You wanted to know at which strain along [001] under uniaxial stress H4CSN2 (Pnma) has a volume per atom of 10.58 Å³, to within 0.01 Å³. I ran r2SCAN+D3(BJ) in the unnamed plane-wave code at several settings to find out. For the setting itself, the options are limited to -1.2, 0, +1.2 and +2.4 %.

The first run, at -1.2 %, gave 10.41 Å³. With the current value too low, and given that stretching a crystal usually gives it more volume, the sensible next step was 0 %. It produced 10.45 Å³. Moving further in the same direction, to +2.4 %, gave 10.58 Å³. The target is met at +2.4 %, with 10.58 Å³, and the search took three runs.